The task is to find the pressure at which Ba3ZrTi2O9 (Pmm2) has a minimum direct gap of 4.009 eV, to within 0.010 eV. The calculations use HSE06 in VASP. The structures used here had already been relaxed with another method, r2SCAN. Only 0, 4, 8 and 16 GPa can be chosen as settings for a run.

At 0 GPa, the starting point, the result is 4.041 eV. With the first run at one end of the range giving too high a value, the search can only continue toward the other end. The next step is 8 GPa, which yields 3.952 eV.

The linear estimate from the two latest results is about 2.9 GPa. The closest setting to that is 4 GPa, which gives 4.010 eV. This matches the target of 4.009 eV within the tolerance, so the search stops after three runs.